For InP (wurtzite), the distance to the site's neighbours should be 2.700 Å, within 0.006 Å. Which share of P replaced by Ge gives this? PET-OMat-S calculations in UPET are used to find out. We can run the calculation at 0, 5.56, 12.5 and 25 % only.

At 0 %, the first run gives 2.580 Å. The first run sat at an end of the range. Its value was too low. So only the settings on one side are left. We try 5.56 % next and get 2.604 Å. From the last two runs, a straight line puts the target at about 27.8 %. The nearest setting is 25 %. There we get 2.704 Å. This meets the target 2.700 Å. No further runs are needed.